At which strain along [010] under uniaxial stress does the volume per atom of InAlN2 (Cm) reach 12.970 Å³, within 0.010 Å³? r2SCAN calculations in VASP 6.6.1 answer this. The entries for this crystal cover 0, +1.2, +2.4 and +3.6 % and no other settings.

First run: 0 %, giving 12.840 Å³. The last result is too low. As stretching a crystal usually gives it more volume, the next candidate is +1.2 %, whose run gives 12.910 Å³. A straight line through the last two runs reaches the target at about +2.2 %. The nearest available setting, +2.4 %, gives 12.977 Å³. With this run the target of 12.970 Å³ is reached within the tolerance, after three runs in all.